**Tuning the band gap of InSb (zinc blende) by thickness of a film with (110) faces**

This entry determines, by PBE calculations in VASP 6.6.1, the thickness of a film with (110) faces at which InSb (zinc blende) attains a band gap of 0.7 eV within 0.1 eV. Only the settings 4.7, 9.4, 14.1 and 18.8 Å are open to calculation.

Beginning with 18.8 Å, I get 0.3 eV. The first run used a setting at one end of the available range, and its result was too low. Only the settings on one side of it are left, so I run 14.1 Å next. It gives 0.4 eV.

I keep going the same way, to 9.4 Å, since the last step did not go far enough. It yields 0.7 eV. The result falls inside the tolerance, and I stop the search at this point.